**Finding the biaxial strain in the (001) plane that gives Si (diamond) a target strain normal to the plane**

The aim is to find the biaxial strain in the (001) plane at which Si (diamond) has a strain normal to the plane of -1.662 % (tolerance 0.200 %). Calculations were run with LDA in CP2K 2026.2. The available settings are limited to -2, -1, +1 and +2 %.

At +1 %, the starting point, the result is -0.775 %. The current value is too high, and a crystal that is stretched in a plane usually gets thinner across it. The search therefore continued with +2 %, which produced -1.555 %. That lies close enough to -1.662 %, and the search stops after two runs.